Among 11 crystals of two elements, one with a minimum direct gap of 2.4 eV, within 0.2 eV, is sought. The minimum direct gap is calculated for one candidate at a time at the r2SCAN level with VASP. Values of the formation energy from earlier calculations are given below for all candidates.

```
candidate  structure  formation energy (eV/atom)
Si3Sn          P-4m2                       0.127
SiSe2         P6_222                      −0.230
RbO             Immm                      −1.167
BaBr2           Pnma                      −2.672
Ge7C5             R3                       0.540
SrH2        fluorite                      −0.635
SiSn            R-3m                       0.255
SiGe4           C2/m                       0.007
HfO2        P4_2/nmc                      −3.879
Pb2O3         P2_1/c                      −1.136
Sn2Te5          C2/m                      −0.097
```

Among crystals of two elements, a smaller minimum direct gap has mostly been found together with a higher formation energy in earlier work. The selection is guided accordingly.

A value of 0.7 eV is obtained for Si3Sn, the first candidate. As the result is too low, RbO is calculated next, its formation energy of −1.167 eV/atom being lower. It yields 2.4 eV. The target of 2.4 eV is thus met by this crystal, and no further candidates were examined.